A search for effective hole mass among crystals that contain lanthanum

Among 12 crystals that contain lanthanum, which one reaches an effective hole mass of 0.87 mₑ, within 0.07 mₑ? Calculations with PBEsol in Quantum ESPRESSO 7.5 go through them one at a time. Here is the minimum direct gap for each candidate, taken from earlier calculations.

| candidate | structure | minimum direct gap (eV) |
|---|---|---|
| La2TiO5 | Pnma | 3.56 |
| LaSc2S4I | P4/mmm | 0.69 |
| LaScAl2O6 | R32 | 3.86 |
| La4Cu2AgAuSe8 | P2 | 0.95 |
| LaOF | R-3m | 4.26 |
| La2ScAlSe6 | Fm-3m | 0.70 |
| LaScSe3 | P3m1 | 1.50 |
| KLaSe2 | R-3m | 2.49 |
| LaIO | P4/nmm | 3.26 |
| LaScHf2O7 | C2 | 4.34 |
| LaScB2O6 | R-3 | 4.77 |
| LaSc5GaN7 | Cm | 0.80 |

In earlier results for crystals that contain lanthanum, a larger effective hole mass mostly came with a larger minimum direct gap, so the minimum direct gap serves as a guide.

The search opens with LaSc5GaN7, and the result is 0.75 mₑ.

The result is below the target. Moving to a larger minimum direct gap, we try La4Cu2AgAuSe8 (0.95 eV), which gives 0.85 mₑ.

That is a match, which ends the search after two runs.